**Finding the share of As replaced by P that gives In2CdSnAs4 (I-42m) a target density**

The goal is a density of 5.167 g/cm³, within 0.040 g/cm³, for In2CdSnAs4 (I-42m), and the setting we vary is the share of As replaced by P. All runs use PET-OMat-S in UPET. Runs are only possible at the following settings: 0, 25, 50, 75 and 100 %.

The search begins at 50 %, where the value is 4.997 g/cm³.

This is too low, and a single run does not tell us which way to go, so a second run is made at 25 %. It gives 5.169 g/cm³.

This lies within the tolerance of the target, so the search ends here, after two runs.

Interpolated between the runs, the setting for exactly 5.167 g/cm³ comes out at about 25.3 %.